The aim is to find the pressure at which the density of AlGaInP3 (Cm) comes to 3.799 g/cm³, within 0.008 g/cm³, using MACE-MPA-0 calculations in MACE. The accessible settings are limited to 0, 1, 2 and 4 GPa, and no intermediate values can be run.

The first run, at 1 GPa, gives 3.762 g/cm³.

It is known that pressure raises the density. With the current value too low, the search moves to 4 GPa, and the run returns 3.886 g/cm³.

Drawing a straight line through the last two results points to about 1.9 GPa. At 2 GPa, the nearest setting available, the result is 3.804 g/cm³.

This is within the tolerance of the target, and the search ends.